For 12 crystals that contain indium, the aim was to find one with a volume per atom of 24.604 Å³, within 0.600 Å³. The volume per atom was obtained one candidate at a time, with PBE+SOC in VASP.

For each candidate, the mean atomic mass, which was known beforehand, is given in the following table.

| candidate | structure | mean atomic mass (u) |
|---|---|---|
| Al3In | Cu3Au type | 48.94 |
| InAg3 | Cu3Au type | 109.61 |
| InSb | zinc blende | 118.29 |
| In2O | Pn-3m | 81.88 |
| InBPN | P3m1 | 42.65 |
| In2Au | antifluorite | 142.20 |
| In2AsP | R3m | 83.88 |
| InAs | zinc blende | 94.87 |
| InN | wurtzite | 64.41 |
| Ga2InN3 | P3m1 | 49.38 |
| In2Pt | antifluorite | 141.57 |
| InP | zinc blende | 72.90 |

Earlier results for crystals that contain indium show that those with a higher mean atomic mass mostly have a larger volume per atom, and this was used to guide the choice of candidates.

For InAg3, the first candidate, the volume per atom came out as 18.956 Å³.

To bring the result up, In2Pt was taken next, as its mean atomic mass of 141.57 u is higher. It gave 22.579 Å³.

Too low, so the search moved to a higher mean atomic mass, choosing In2Au at 142.20 u. It gave 24.759 Å³.

The target of 24.604 Å³ is met within the tolerance, so this crystal is the one that was sought.